**Screening crystals of space group Pm that contain oxygen for a given volume per atom**

Using VASP with PBEsol, the volume per atom is calculated for candidates from 9 crystals of space group Pm that contain oxygen, one at a time, until one reaches 12.093 Å³ within 0.200 Å³. The search is guided by the mean atomic mass, which is already known for all candidates:

| candidate | mean atomic mass (u) |
|---|---|
| Li2H2SO | 11 |
| TiSn2Pb3O9 | 70 |
| CuSbTe2O8 | 47 |
| BaSn2PbO6 | 68 |
| NaAgH2O2 | 27 |
| KAgH2O2 | 30 |
| Li6VPO8 | 16 |
| LiAgH2O2 | 25 |
| TaVO5 | 45 |

The choice is guided by earlier results for crystals of space group Pm that contain oxygen, in which a higher mean atomic mass usually accompanies a larger volume per atom.

Starting with Li6VPO8 gives a volume per atom of 10.068 Å³.

The value falls short of the target, so the next candidate should have a higher mean atomic mass. KAgH2O2, at 30 u, gives 13.027 Å³.

The result lies above the target. The next choice, LiAgH2O2, has a lower mean atomic mass of 25 u and gives 10.164 Å³.

Drawing a straight line through the two latest results gives a mean atomic mass of about 28 u. NaAgH2O2, with 27 u, is the nearest of those remaining and gives 10.460 Å³.

On the basis of the search rule and the values obtained, the required mean atomic mass lies between 27 u and 30 u. None of the candidates not yet calculated has a mean atomic mass in this interval, and the search therefore stops here. The nearest value obtained was 13.027 Å³, for KAgH2O2.